Which of 9 crystals that contain gallium has a minimum direct gap of 1.89 eV, within 0.04 eV? Candidates are calculated one after another with GLLB-SC in GPAW. Prior to these calculations, the structures had been relaxed with PBE+D3(BJ). The following table gives the mean atomic mass of each candidate, known in advance.

```
candidate             mean atomic mass (u)
Ga8Se7S (P3m1)                          71
Ga2SeS (P-3m1)                          63
GaS (P6_3mc)                            51
Ga2TeSe (Cm)                            87
GaIn3Se2S2 (P3m1)                       80
Ga4SeS3 (P3m1)                          57
Ga6In6TeSe9S2 (P31m)                    84
Ga4Se3S (P3m1)                          68
Ga3Te2Se (Cm)                           91
```

The choice is guided by a trend seen in earlier results for crystals that contain gallium: as the mean atomic mass rises, the minimum direct gap mostly falls.

The first candidate is Ga8Se7S, with a minimum direct gap of 1.56 eV. Too low. A lower mean atomic mass is chosen next, that of Ga2SeS (P-3m1) (63 u), which yields 2.12 eV. The linear estimate based on the last two results is a mean atomic mass of 66 u. Ga4Se3S, with 68 u, is the closest candidate left, and 1.71 eV is obtained. The search was ended without a match. From the results obtained and the rule applied in the search, the wanted crystal is expected to have a mean atomic mass between 63 u and 68 u, but none of the untried candidates falls in this range. The closest value was found for Ga4Se3S, at 1.71 eV.